Which of 13 crystals of three elements has a maximum zone-centre phonon frequency without LO shift of 317 cm⁻¹, within 20 cm⁻¹? The maximum zone-centre phonon frequency without LO shift is calculated with AM05 in SIESTA, one candidate at a time. The following values of volume per atom come from earlier calculations on the candidates.

```
candidate  structure  volume per atom (Å³)
YAlN2           R-3m                11.362
InB3P4         P-43m                14.831
Y3InN          Pm-3m                21.776
K6SeC           R-3m                41.611
GaCd3N         Pm-3m                19.019
TiMoN2      P6_3/mmc                 9.628
AlGaCo2       P4/mmm                11.412
La4Bi3Sb       Pm-3m                34.963
PbClF         P4/nmm                20.383
BaClF         P4/nmm                23.438
VSnS4           Cmmm                20.642
CoAsO3          P4mm                10.424
WMoN2           P3m1                11.577
```

Among crystals of three elements, a larger volume per atom has mostly gone with a lower maximum zone-centre phonon frequency without LO shift in earlier results. The choice of the next candidate relies on this, within crystals of three elements only.

1. The first candidate is TiMoN2, with a maximum zone-centre phonon frequency without LO shift of 632 cm⁻¹.
2. The next candidate, BaClF, has a larger volume per atom of 23.438 Å³ and gives 286 cm⁻¹.
3. Drawing a straight line through the last two results gives a volume per atom near 22.201 Å³. Y3InN, with 21.776 Å³, is the closest left and gives 414 cm⁻¹.

Search result: none. The expected volume per atom lies between 21.776 Å³ and 23.438 Å³, according to the search rule and the values computed so far. None of the untried candidates has a volume per atom in this range. The closest value, 286 cm⁻¹, belongs to BaClF.